### A search among crystals of space group I-42m for a chosen electronic permittivity

Among 15 crystals of space group I-42m, a crystal with an electronic permittivity of 2.73, within 0.20, was sought. Candidates were calculated one after another with PBEsol in VASP.

The band gap of each candidate was already known from earlier calculations and is listed below.

| candidate | band gap (eV) |
|---|---|
| ZrHf2TiO8 | 3.35 |
| Na2SrGeS4 | 2.47 |
| Be2GaCuS4 | 2.12 |
| NaLaTi2O6 | 2.08 |
| Be2InCuS4 | 1.65 |
| NaAg2PS4 | 1.52 |
| NaMg2AlSe4 | 2.42 |
| BaSrZr2O6 | 3.50 |
| HfZnGa2N4 | 2.19 |
| KLi2AsO4 | 4.06 |
| CaZn3O4 | 1.45 |
| K3TaO8 | 3.16 |
| Cs3TaO8 | 3.20 |
| TiSn3O8 | 1.89 |
| RbAg2PS4 | 1.15 |

In selecting candidates, I relied on the trend found earlier for crystals of space group I-42m: those with a larger band gap mostly showed a lower electronic permittivity.

First, ZrHf2TiO8 was calculated, with a result of 5.59. Since the result was too high, the next candidate was chosen with a larger band gap. This was KLi2AsO4 (4.06 eV), which gave 2.87. This was the crystal that had been sought, and the search ended there.